A target band gap among crystals of space group R-3

Target: a band gap of 2.1 eV, give or take 0.2 eV. Candidates: 9 crystals of space group R-3. Method: HSE06 in VASP, one crystal per run. The geometries come from an earlier relaxation with PBEsol, not from the method used for the values. The mean atomic mass is known for all candidates. Here it is:

| candidate | mean atomic mass (u) |
|---|---|
| Cr2Se3 | 68.2 |
| MgGeO3 | 29.0 |
| TiZnBr6 | 74.1 |
| LiSbO3 | 35.3 |
| AlGaO3 | 28.9 |
| ScGaBi2O6 | 62.9 |
| MgSnO3 | 38.2 |
| ScInBi2O6 | 67.4 |
| ScAlBi2O6 | 58.6 |

Earlier results for crystals of space group R-3 show that those with a higher mean atomic mass mostly have a smaller band gap. That guides the choice here.

1. ScGaBi2O6 first. Its band gap is 3.9 eV.
2. Too high, so we go to a higher mean atomic mass: TiZnBr6 (74.1 u), which gives 2.0 eV.

So this is the crystal we were looking for.